Calculations with r2SCAN in the unnamed plane-wave code are used to find the thickness of a film with (100) faces at which the surface energy of TiO2 (Pbcn) comes to 1.456 J/m², within 0.004 J/m². The available runs cover 4.5, 6.8, 9.1 and 11.3 Å and nothing in between.

The search opens at 6.8 Å, where the result is 1.429 J/m². To see which way the value moves after a first result that is too low, we add a run at 9.1 Å and obtain 1.457 J/m². The value meets the target of 1.456 J/m² within the tolerance. The search is complete after two runs.